Take SiC (zinc blende). Which shear strain between [110] and [001] gives it a maximum zone-centre phonon frequency without LO shift of 817.1 cm⁻¹, to within 0.7 cm⁻¹? We'll find out by running r2SCAN+D4 in the unnamed code. We can't pick any setting we like. We can run at 0, +0.75, +1.5 and +2.25 %, and only there.

At 0 %, the result is 802.6 cm⁻¹. That's our starting point.

The first run used the extreme setting. Its value came out too low. That leaves one direction. We try +1.5 % and get 812.5 cm⁻¹.

A linear estimate from the last two runs says about +2.20 %. Closest available is +2.25 %. It gives 817.2 cm⁻¹.

That is within the tolerance. We stop here.